**Target density: candidates among crystals of three elements**

Which of 13 crystals of three elements has a density of 10.70 g/cm³, within 0.30 g/cm³? We calculate the density one candidate at a time with PET-OMAD-S in UPET 0.3.1. The following table gives the known mean atomic mass for all candidates.

```
candidate          mean atomic mass (u)
Sc5AlN6 (R32)                     27.98
K4I3Cl (Pm-3m)                    71.57
Y4SeS3 (Pm-3m)                    66.35
ZnAl3C3 (R3m)                     26.05
KIr4O8 (I4/m)                     72.00
GaAgTe2 (F-43m)                  108.20
CoAsS (P2_13)                     55.30
Hf2SiGe (Pmmm)                   114.42
IrMoGe2 (P2_1)                   108.36
AlNiCu (P3m1)                     49.74
BaSnS3 (P6_3/mmc)                 70.44
Al2SiO5 (P-1)                     20.26
Cu3Ag3Sn2 (Pmm2)                  93.96
```

In earlier results for crystals of three elements, the mean atomic mass and the density mostly rose together, with a higher mean atomic mass matching a higher density. This informs which candidate comes next.

1. The first candidate is CoAsS, and its density comes out as 6.61 g/cm³.
2. The result falls short of the target. We move to a higher mean atomic mass and take Cu3Ag3Sn2 (93.96 u), which yields 9.71 g/cm³.
3. A linear estimate from the last two results gives a mean atomic mass of about 106.31 u. The closest remaining candidate is GaAgTe2, at 108.20 u, which yields 5.88 g/cm³.
4. The result for GaAgTe2 moved away from the target, against the rule of thumb, so the mean atomic mass is not all that counts. The search continues. To raise the value, the next candidate has a higher mean atomic mass. This is Hf2SiGe at 114.42 u, giving 10.71 g/cm³.

The result is close enough to 10.70 g/cm³, and this crystal completes the search.